This section describes a search among 11 crystals that contain indium for a Young's modulus of 255.48 GPa, within a tolerance of 10.00 GPa. Each candidate was calculated in turn with PET-OMat-S+D3(BJ) as implemented in UPET.

For each candidate, the mean nearest-neighbour distance is already known from earlier calculations, as listed below.

| candidate | structure | mean nearest-neighbour distance (Å) |
|---|---|---|
| Hf2InPt2Sb | I-42d | 2.7226 |
| InF3 | R-3c | 2.1021 |
| Sc4AlInN6 | Cmmm | 2.1621 |
| GaInSe2 | P-6m2 | 2.5600 |
| Ga3InP4 | P-4m2 | 2.3878 |
| AlGaInB3P3N3 | P3 | 1.7870 |
| Al3Ga4InN8 | R-3m | 2.0883 |
| InBi2SbSe6 | Cm | 2.7956 |
| GaIn3SeS3 | Pm | 2.4873 |
| Ga6In6Te5SeS6 | P31m | 2.5894 |
| InS | C2/m | 2.5489 |

For crystals that contain indium, earlier results indicate that the Young's modulus is mostly lower where the mean nearest-neighbour distance is larger. The choice of candidates follows this trend.

Starting with Ga6In6Te5SeS6, we obtain a Young's modulus of 33.66 GPa. The value lies below the target. A crystal with a smaller mean nearest-neighbour distance is therefore next: Al3Ga4InN8, whose mean nearest-neighbour distance is 2.0883 Å. It gives 351.61 GPa. The linear estimate based on the last two results is a mean nearest-neighbour distance of about 2.2398 Å. We therefore calculated Sc4AlInN6, whose mean nearest-neighbour distance of 2.1621 Å is the closest among those left, and obtained 346.98 GPa. The value lies above the target. A crystal with a larger mean nearest-neighbour distance is therefore next: Ga3InP4, whose mean nearest-neighbour distance is 2.3878 Å. It gives 106.65 GPa. After four runs, the search was stopped without a match. Read together with the selection rule, the computed values point to a mean nearest-neighbour distance between 2.1621 Å and 2.3878 Å, but none of the remaining candidates lies in that range. Of all results, that of Sc4AlInN6 came closest, at 346.98 GPa.